**Transverse strain of TaCo6Ge6 (P6/mmm) as a function of strain along [1-100] under uniaxial stress**

The aim is to find the strain along [1-100] under uniaxial stress at which the transverse strain of TaCo6Ge6 (P6/mmm) reaches 0.3 %, within 0.1 %. This is determined by calculations with MACE-MPA-0 in MACE. The set of admissible settings is restricted to -2, -1, +1 and +2 %.

An initial calculation at +2 % yields -0.6 %. With the value too low, the relation that a crystal that is stretched in one direction usually shrinks across it determines the side on which to continue. The run at +1 % returns -0.3 %. The straight line through the two latest results crosses the target at about -1.0 %. Accordingly, the next run is made at -1 %, the closest available setting. It gives 0.3 %. This is sufficiently close to 0.3 %, and the search concludes at this point.